At what share of In replaced by Al does In5Sb2P3 (Cm) have a lattice parameter b of 4.34 Å, within 0.01 Å? Calculations with PBEsol in VASP 6.6.1 answer this. Calculations are available only at the following settings: 0, 40, 60, 80 and 100 %.

Starting at 40 % yields 4.23 Å. Since one run cannot show the direction, a second is made at 0 % after this low value. It returns 4.34 Å. Here the result is close enough to 4.34 Å to fall within the tolerance, which ends the search.